This part of the data set asks which of 10 crystals of space group C2 has a minimum direct gap of 3.848 eV, within 0.100 eV. The minimum direct gap is calculated for one candidate at a time with PBE in CP2K 2026.2. The geometries were not relaxed with the method used for the values here, but with LDA.

Below, the candidates are listed with their mean atomic mass, which did not need to be calculated for the search.

```
candidate	mean atomic mass (u)
Si3GeO8	23.7
ZrHf2Si2SnO12	45.3
CdHg5Te6	156.7
LaNb2AlO8	40.0
Li2TaNbO6	38.4
Mg5CdTe6	83.3
Si2SnO6	30.1
LaScNb2O8	41.5
LaLuNb2O8	52.3
LaYNb2O8	45.1
```

Within crystals of space group C2, previous results show an opposite trend between the two properties: as the mean atomic mass increases, the minimum direct gap mostly decreases. The next candidate is chosen with this in mind.

1. LaNb2AlO8 is calculated first, with a result of 3.256 eV.
2. That is below the target. The next candidate therefore has a lower mean atomic mass: Si3GeO8, at 23.7 u, which gives 5.021 eV.
3. Drawing a straight line through the last two points gives a mean atomic mass of roughly 34.5 u for the target, and the nearest remaining candidate, Li2TaNbO6 (38.4 u), yields 3.848 eV.

This crystal fits the search, and no further candidates are needed.